**Determination of the strain along [100] under uniaxial stress that gives ScGaO3 (C2/m) a prescribed band gap**

The question considered here is at which strain along [100] under uniaxial stress the band gap of ScGaO3 (C2/m) reaches 3.618 eV, to within 0.005 eV. It is answered by calculations with PBE in CP2K 2026.2. These calculations start from structures that had been relaxed with PBEsol. Calculations can be performed only at the following settings: -3, -2, -1 and 0 %.

Starting at 0 %, one obtains 3.523 eV. The search began at a setting at the edge of the range, where the value proved too low. This leaves settings on a single side, of which -1 % comes next. Its result is 3.559 eV. A linear estimate from the last two results places the target near -2.6 %. The run is therefore made at -3 %, the closest setting available, and yields 3.615 eV. The run at -3 %, giving 3.615 eV, satisfies the target of 3.618 eV. In all, three runs were made.